Screening crystals that contain gallium by minimum direct gap

We search 8 crystals that contain gallium for a minimum direct gap of 1.87 eV, within 0.06 eV, calculating one candidate at a time with LDA in GPAW 26.7.0. The structures come from an earlier relaxation with r2SCAN.

For each candidate, the table gives the known mean atomic mass.

```
candidate   structure  mean atomic mass (u)
ScGa2In3N6       C2/m                    51
AlGa4As5          R3m                    68
YGaInN3          Imm2                    53
AlGaAsP          P3m1                    51
AlGa2PN2        I-4m2                    38
GaInO3           Pnma                    47
AlGaInAs3        Imm2                    73
YGaO3            Pnma                    41
```

The choice follows a trend seen in earlier results for crystals that contain gallium. Those with a higher mean atomic mass mostly have a smaller minimum direct gap.

The first candidate is YGaO3. It gives 3.89 eV.

That is too high, so we turn to a crystal with a higher mean atomic mass: AlGa4As5, with 68 u. It gives 0.48 eV.

The last two results, on a straight line, place the target at a mean atomic mass near 57 u. YGaInN3 lies closest with 53 u and gives 0.69 eV.

The result falls short, so we pick GaInO3, whose mean atomic mass is lower at 47 u. We obtain 1.75 eV.

After four runs, we stop the search. The rule and the results point to a mean atomic mass between 41 u and 47 u, and no candidate we have not yet tried lies in that window. GaInO3 comes closest, with 1.75 eV.